Selecting crystals that contain niobium by mean nearest-neighbour distance

Goal: find, among 12 crystals that contain niobium, a crystal whose mean nearest-neighbour distance is within 0.01 Å of 2.23 Å. The mean nearest-neighbour distance of each candidate is calculated separately with PBE in Quantum ESPRESSO 7.5. The following table gives the known mean atomic mass of every candidate.

```
candidate	structure	mean atomic mass (u)
HfNbCN	P4/mmm	74.35
HfTi2NbN4	Pmm2	52.89
NbPtIrMo5	Pmm2	119.99
NbWCN	Pmm2	75.69
Nb3B2	P4/mbm	60.07
HfNb2V3N6	P3m1	50.10
BaSrTiNbO6	Pmmm	46.17
Li2NbAsO6	R3	27.77
TaNbAg2O6	P4/m	58.56
Nb8CN7	P-3m1	53.33
NbMoN2	P6_3/mmc	54.22
LiTaNbAgO6	C2	48.47
```

Within crystals that contain niobium, earlier results link a higher mean atomic mass to a larger mean nearest-neighbour distance in most cases. Candidates are chosen with this in mind.

We start with NbPtIrMo5: 2.57 Å.

Too high. Next is HfNbCN, whose mean atomic mass is lower at 74.35 u. Result: 2.25 Å.

To bring the value down, Nb3B2 is chosen for its lower mean atomic mass of 60.07 u. It yields 2.23 Å.

With this result the crystal in question is found, after three runs.